Which share of Al replaced by B brings the lattice parameter c of AlGaAsN (P3m1) to 5.986 Å, within 0.030 Å? Calculations with PBEsol, carried out in VASP, settle this. The available runs are limited to 0, 25, 50, 75 and 100 %.

Starting at 25 %, we obtain 5.813 Å.

The value falls short of the target. To learn the direction, we try 0 %, which gives 5.996 Å.

With this result the target is met within the tolerance. In total the search took two runs.